Which of 11 crystals of space group P3m1 has an elastic constant C13 of 35.75 GPa, within 5.00 GPa? Candidates are calculated one by one with PET-MAD-S 1.6 in UPET.

Candidates and their mean nearest-neighbour distance, from earlier calculations:

```
candidate    mean nearest-neighbour distance (Å)
Nb2W2CN3                                    2.18
SiGe11                                      2.45
Si3Ge2Sn3C4                                 2.13
Zn6Se5S                                     2.42
CsHfTlF6                                    2.21
NbGaN2                                      1.97
LiGaS2                                      2.25
WMoC                                        2.11
Al3PN2                                      1.96
Y2ScAlGa4N8                                 1.99
GaInTeSe                                    2.68
```

The choice rests on earlier results for crystals of space group P3m1. There, the elastic constant C13 is mostly lower where the mean nearest-neighbour distance is larger. To begin, Si3Ge2Sn3C4 was calculated. It gives 48.43 GPa. To bring the value down, the next candidate has a larger mean nearest-neighbour distance: Nb2W2CN3 (2.18 Å). It returns 131.05 GPa. Mean nearest-neighbour distance pointed one way, but the result for Nb2W2CN3 went the other. The rule of thumb has limits. To bring the value down, the next candidate has a larger mean nearest-neighbour distance: SiGe11 (2.45 Å). It returns 24.07 GPa. Linear estimate from the last two results: a mean nearest-neighbour distance near 2.42 Å. Of the remaining candidates, Zn6Se5S, at 2.42 Å, comes nearest. Result: 35.69 GPa. That matches 35.75 GPa within the tolerance, so this is the crystal.